The question was at which share of Ge replaced by Si the mean nearest-neighbour distance of Ge3SnO8 (C2/m) would reach 1.81 Å, within 0.01 Å, and we answered it with rigid-ion Morse calculations in LAMMPS. Only the settings 0, 33.3, 66.7 and 100 % are admissible for the calculations.

At 33.3 %, the starting point, the calculation gave 1.85 Å. The value was above the target, but a single point did not show the direction, so we tried 66.7 % next and got 1.83 Å. The last change helped but fell short, so the next run went further, at 100 %, and gave 1.81 Å. That fell inside the tolerance, and we were done after three runs.

The runs we described are gathered here in the order in which we carried them out.

| share replaced (%) | mean nearest-neighbour distance (Å) |
|---|---|
| 33.3 | 1.85 |
| 66.7 | 1.83 |
| 100 | 1.81 |